The strain along [111] under uniaxial stress at which the density of GaP (zinc blende) comes to 4.08 g/cm³, within 0.01 g/cm³, is sought. Calculations were performed with PET-MAD-S 1.6 in UPET. No settings other than -1, 0, +1 and +2 % were considered in the calculations.

First, a run at 0 % is performed, giving 4.14 g/cm³. The next run used +1 %, which gave 4.11 g/cm³. This setting was chosen on the side indicated by physics, since stretching a crystal usually lowers its density and the preceding value was too high. A straight line through the last two runs reaches the target at about +2.0 %. The nearest available setting is +2 %, which gives 4.08 g/cm³. This value lies within the tolerance, so the search was concluded after three runs.